## Finding the pressure at which Si (Ia-3) reaches a target shortest interatomic distance

The task is to tune the pressure for Si (Ia-3) until its shortest interatomic distance is 2.347 Å, give or take 0.001 Å. Each run is a PBE calculation in the unnamed code. Only -2, -1, 0, 0.3, 0.7, 1.5, 3, 5, 7.5 and 10 GPa can be used as settings.

We start at 0 GPa. The result is 2.341 Å. The current result is too low. We know that pressure usually brings the atoms closer together. So we move to -2 GPa. The result there is 2.346 Å. Close enough. The search stops after two runs.